Using LDA in SIESTA, we will search for the biaxial strain in the (0001) plane at which the minimum direct gap of WMoTe2Se2 (P-6m2) comes to 0.576 eV, allowing a deviation of 0.009 eV. For the geometry, the structures were taken as relaxed earlier with rev-vdW-DF2. Before you choose, check which settings are available. The calculations exist only for -0.5, 0, +0.5 and +1 %.

The first calculation, at +0.5 %, gives 0.626 eV. Since the result is too high and a single run cannot show the direction, we try 0 % next, which gives 0.684 eV.

A straight line through the last two runs reaches the target at about +0.93 %. The nearest available setting is +1 %, which gives 0.572 eV. This result is close enough to the target of 0.576 eV, and the search stops here after three runs.